For ZnTe (wurtzite), the task is to tune the pressure until the mean nearest-neighbour distance is 2.563 Å to within 0.007 Å. The calculations were done with PET-OMAD-S in UPET 0.3.1. Only 0, 1.5, 3 and 6 GPa are available as settings for the runs, so intermediate values can't be checked directly.

At 6 GPa, the first calculation comes out at 2.546 Å. The value so far is too low. Since pressure usually brings the atoms closer together, the next setting to try is 3 GPa, which gave 2.583 Å. No setting hits the target here. 3 GPa and 6 GPa are neighbours, and 2.563 Å lies between their results, but neither lands within the tolerance. The closest is 6 GPa, with 2.546 Å. A straight line between the two results reaches 2.563 Å at about 4.6 GPa.